### Screening crystals that contain gallium by formation energy

The task is to find, among 12 crystals that contain gallium, a crystal whose formation energy is -1.07 eV/atom to within 0.10 eV/atom. I run MACE-MPA-0+D3(BJ) calculations in MACE for one candidate after another. From earlier calculations I already know the mean nearest-neighbour distance of each candidate:

| candidate | structure | mean nearest-neighbour distance (Å) |
|---|---|---|
| Al3Ga2InAs6 | Cm | 2.4665 |
| Sc3Al2Ga2InO12 | R3 | 1.9464 |
| LiGaS2 | Pmn2_1 | 2.2477 |
| Sc2AlGaO6 | R3 | 1.9478 |
| MgGa2SiO6 | P-6m2 | 1.8480 |
| Al2Ga4Sb3P3 | Pmm2 | 2.4464 |
| ScGaO3 | Pmn2_1 | 1.9776 |
| AlGa3InN5 | P2/m | 2.1138 |
| Ga3SbAsP | Cm | 2.4259 |
| GaInS2 | R3m | 2.4489 |
| Y2AlGaIn2N6 | Pm | 2.2037 |
| Lu2GaInSe6 | P-6m2 | 2.6374 |

Earlier results for crystals that contain gallium show that those with a larger mean nearest-neighbour distance mostly have a higher formation energy. I use this to guide my choice.

First I calculate Sc3Al2Ga2InO12, which gives -2.93 eV/atom. To bring the value up, I go to a crystal with a larger mean nearest-neighbour distance: Ga3SbAsP (2.4259 Å). It gives -0.26 eV/atom. The linear estimate from the last two results is a mean nearest-neighbour distance of about 2.2804 Å. Among the remaining crystals, LiGaS2 with 2.2477 Å is nearest, and its result is -1.05 eV/atom. This candidate is the one I wanted, found after three runs.